# On the share of Te replaced by Se at which PtTe (R-3m) attains a set lattice parameter c

Target: a lattice parameter c of 19.55 Å for PtTe (R-3m), within 0.04 Å, reached by adjusting the share of Te replaced by Se. Each run is a rev-vdW-DF2 calculation in VASP 6.6.1. Only the settings 0, 12.5, 62.5, 87.5 and 100 % can be used for runs.

The search begins at 12.5 %, which gives 20.13 Å. This is too high. With one run, the direction is not yet known, so a second run is made at 0 %, giving 20.18 Å.

The direction was wrong. A run on the other side, at 62.5 %, gives 19.73 Å. A straight line through the two latest results meets the target at about 88 %. The setting 87.5 % is taken as nearest and gives 19.53 Å. The target of 19.55 Å is met within the tolerance. The search is complete after four runs.